At which pressure does the lattice parameter a of ZnCdSe2 (P3m1) reach 4.0310 Å, within 0.0070 Å? Calculations with PBEsol in VASP answer this. The available settings are 0, 2, 4 and 6 GPa, and no others can be run.

The search starts at 6 GPa. The result is 3.9944 Å. So far the result is too low. It is known that pressure usually shortens the lattice parameters. This points to 4 GPa as the next setting, which gives 4.0339 Å. This result is close enough to the target, so no further run is needed.